Candidate search for a specified maximum zone-centre phonon frequency without LO shift among crystals that contain bromine

Among 13 crystals that contain bromine, a crystal with a maximum zone-centre phonon frequency without LO shift of 211 cm⁻¹, within 8 cm⁻¹, was sought. Candidates were calculated one after another using PBE+D3(BJ) in Quantum ESPRESSO.

For each candidate, volume per atom was available from earlier calculations and is shown here.

| candidate | volume per atom (Å³) |
|---|---|
| CdHgI2Br2 (P-4m2) | 36.66 |
| RbCaBr3 (cubic perovskite) | 35.94 |
| InBrO (Pmmn) | 21.55 |
| MgIBr (P3m1) | 29.93 |
| SbSBr (Pnma) | 26.13 |
| Pb2I3Br (P3m1) | 40.19 |
| In2PBr (R3m) | 32.02 |
| CdHgBr4 (P-4m2) | 33.15 |
| AuBr (P4_2/ncm) | 27.22 |
| GaSBr (Pmmn) | 22.93 |
| RbGeBr3 (cubic perovskite) | 32.81 |
| CuBr (P4/nmm) | 20.65 |
| Sn2I3Br (P3m1) | 38.52 |

The choice was guided by earlier results for crystals that contain bromine: in most of them, a larger volume per atom came with a lower maximum zone-centre phonon frequency without LO shift.

1. For the first candidate, In2PBr, the calculated maximum zone-centre phonon frequency without LO shift was 330 cm⁻¹.
2. The result was above the target, so the next candidate had a larger volume per atom. This was Sn2I3Br (38.52 Å³), which gave 154 cm⁻¹.
3. A straight line through the last two results gave about 36.41 Å³ for the volume per atom at the target. The candidate left closest to this was CdHgI2Br2, at 36.66 Å³, and it gave 168 cm⁻¹.
4. The result was below the target, so the next candidate had a smaller volume per atom. This was RbCaBr3 (35.94 Å³), which gave 214 cm⁻¹.

The tolerance was met with this crystal, and the search ended.